### Finding the pressure at which ZrZn2AuPd4 (R-3m) reaches a chosen density

The aim here is to find the pressure at which the density of ZrZn2AuPd4 (R-3m) reaches 10.891 g/cm³, within 0.040 g/cm³. This is done with calculations using PBE in the unnamed code. No settings other than 0, 2.5, 5 and 10 GPa can be used in the calculations.

Starting at 0 GPa, the calculated value is 10.819 g/cm³. The current result is too low. From physics it is known that pressure raises the density. Following this, the next run used 5 GPa and gave 11.186 g/cm³.

The results at 0 GPa and 5 GPa are on either side of the target. The next run is therefore at 2.5 GPa, between them, and gives 11.009 g/cm³. No setting gives a result within the tolerance. The settings 0 GPa and 2.5 GPa are next to each other, and the target of 10.891 g/cm³ falls between their results. Of the two, 0 GPa comes closest with 10.819 g/cm³, and a linear interpolation places the target at roughly 0.9 GPa.

All of these runs are collected in the following table, in the order they were carried out.

| pressure (GPa) | density (g/cm³) |
|---|---|
| 0 | 10.819 |
| 5 | 11.186 |
| 2.5 | 11.009 |